## Screening crystals that contain tin by their density

In this example we ask which of 8 crystals that contain tin has a density of 6.255 g/cm³, within 0.090 g/cm³. The density is calculated for one candidate at a time, using r2SCAN+D3(BJ) in GPAW. The following table lists the known mean atomic mass of each crystal.

```
candidate  structure  mean atomic mass (u)
ZrSnS4         P-3m1                  56.4
HfSnS4         P-3m1                  70.9
SnPBr           P3m1                  76.5
TiTaSnS6        P3m1                  60.0
ZrSnSe4        P-3m1                  87.6
HfSnSe2S2      P-3m1                  86.5
HfTaSnTe6       P3m1                 138.2
CdCu2SnO4       I4mm                  52.8
```

To choose among the candidates, we can draw on earlier results for crystals that contain tin. In these, crystals with a higher mean atomic mass mostly have a higher density.

1. A first calculation is made for ZrSnS4. The result is 4.122 g/cm³.
2. We are below the target, so we look for a higher mean atomic mass. The choice falls on ZrSnSe4, with 87.6 u, which gives 5.648 g/cm³.
3. Because this is too low, the next run is for HfTaSnTe6, a crystal with a higher mean atomic mass (138.2 u). It yields 7.631 g/cm³.

In summary, the search closes without a result. The results so far and the guiding rule point to a mean atomic mass between 87.6 u and 138.2 u, but no untried candidate lies in that range. Across three runs, the closest value was 5.648 g/cm³, obtained for ZrSnSe4.